**Biaxial strain in the (001) plane required for a target volume per atom in Na3ScCl6 (P2_1/c)**

The aim is to find the biaxial strain in the (001) plane at which the volume per atom of Na3ScCl6 (P2_1/c) reaches 23.314 Å³, within 0.030 Å³. This is determined from PET-OMAD-S calculations in UPET. Only the following settings can be computed: -2.4, -1.6, -0.8 and 0 %.

The search begins at −1.6 %, which gives 22.880 Å³.
The value so far is too low. Since stretching a crystal usually gives it more volume, the next setting is −0.8 %, which gives 23.087 Å³.
A linear estimate based on the last two runs gives roughly +0.08 %. The next run uses 0 %, nearest to that, and yields 23.316 Å³.
With this result the target of 23.314 Å³ is met within the tolerance, after three runs in total.